At what shear strain between [010] and [100] does the mean nearest-neighbour distance of PtGe2 (Pnnm) reach 2.5325 Å, within 0.0005 Å? We answer this with PET-OMat-S calculations in UPET 0.3.1. Only a fixed set of settings can be run: 0, +1.5, +3 and +4.5 %.

The first try is at 0 %, and it gives 2.5422 Å. The first run sat at one end of the settings, and the value was too high. There is nowhere to go but the other way. So the next run uses +1.5 %, which gives 2.5393 Å.

Using a straight line through the last two runs, we expect the target near +5.0 %. The closest setting is +4.5 %, and it gives 2.5325 Å. That is within the tolerance, so the search stops here.